We searched for the share of Ga replaced by Al that gave GaSb (zinc blende) a Poisson's ratio of 0.2592, within 0.0010. The calculations used PET-OMat-S in UPET 0.3.1. The answer had to come from runs at 0, 25, 50, 75 and 100 %. Those were the only settings allowed.

We started at 75 %. The result was 0.2515.

The result fell short. We needed a second point, so we ran at 25 %. The value was 0.2371.

The direction was wrong. We tried 100 % instead, on the opposite side. The value was 0.2596.

The target was 0.2592, and this result fell within the tolerance. The search ended.

By interpolation, exactly 0.2592 corresponded to about 98.8 %.